The question is this. At what share of Zr replaced by Ti does the mean nearest-neighbour distance of Zr (fcc) reach 3.0910 Å, within 0.0100 Å? We answer it with PBEsol calculations in VASP. Runs are only possible at 0, 25, 50, 75 and 100 %.

The first run is at 0 %. It gives 3.1576 Å. Starting at an extreme setting gave a value that was too high. Only one direction is now open. The next run uses 25 % and returns 3.0903 Å. That is close enough to 3.0910 Å. The search stops after two runs.